**A target minimum optical phonon frequency among crystals of space group P3m1**

The task is to pick from 12 crystals of space group P3m1 the one whose minimum optical phonon frequency is 87.8 cm⁻¹, to within 2.0 cm⁻¹. Each candidate in turn is calculated with LDA, using CP2K 2026.2. The table below shows the volume per atom of each candidate, as found in earlier calculations.

```
candidate  volume per atom (Å³)
TiSnTeS3                   21.8
LaYS3                      23.5
Si3Ge5                     20.9
In2SbAs                    30.6
GaIn2SbP2                  25.8
Cd4TeSeS2                  27.3
Ga2PN                      15.3
Al2GaP3                    19.9
Zn2CdHgS4                  21.5
CuSbPCl                    20.1
Cd3SeS2                    25.4
AlIn2As3                   25.8
```

For crystals of space group P3m1, earlier results show that a larger volume per atom mostly goes with a lower minimum optical phonon frequency. This guides the choice. The first candidate is CuSbPCl. Its minimum optical phonon frequency comes out as 40.4 cm⁻¹. That is too low. So we take a crystal with a smaller volume per atom: Ga2PN, at 15.3 Å³. It gives 88.6 cm⁻¹. So this crystal is the one. The search took two runs.